**Dependence of the Poisson's ratio of ZnS (zinc blende) on share of Zn replaced by Mg**

For ZnS (zinc blende), the share of Zn replaced by Mg is varied until the Poisson's ratio is within 0.0020 of 0.3408. All runs use PBEsol in VASP. The data set contains runs at 0, 25, 50, 75 and 100 % and at no other settings.

At 0 %, the first calculation yields 0.3097. The search started at an end of the setting range. That run gave a value below the target, so the remaining candidates all lie on one side of it. 25 % is next and gives 0.3293. Fitting a straight line to the last two results puts the target near 40 %. The run at 50 %, the closest available setting, gives 0.3404. This is within the tolerance, and the search ends.